### Finding a suitable minimum direct gap among crystals of space group P3m1

The question was which of 8 crystals of space group P3m1 would reach a minimum direct gap of 1.46 eV, to within 0.06 eV. To answer it, the minimum direct gap was calculated for one candidate after another with revPBE, using SIESTA 5.4.2.

From earlier calculations, the formation energy of every candidate was already known. These values are listed below.

```
candidate  formation energy (eV/atom)
Pb2SeS                         -0.587
CdZnS2                         -0.657
YScN2                          -1.771
InAgPCl                        -0.391
Mg6TeS5                        -1.307
YGaN2                          -0.876
ScAlN2                         -1.532
Cd2TeSe                        -0.538
```

For crystals of space group P3m1, earlier results had shown that a higher formation energy mostly went with a smaller minimum direct gap. The next candidate was chosen with this in mind.

The first candidate was YScN2, with a calculated minimum direct gap of 2.19 eV. To bring the value down, a candidate with a higher formation energy was needed. The choice was Mg6TeS5, at -1.307 eV/atom, and its result was 1.42 eV. This matched the target of 1.46 eV, and the search was stopped.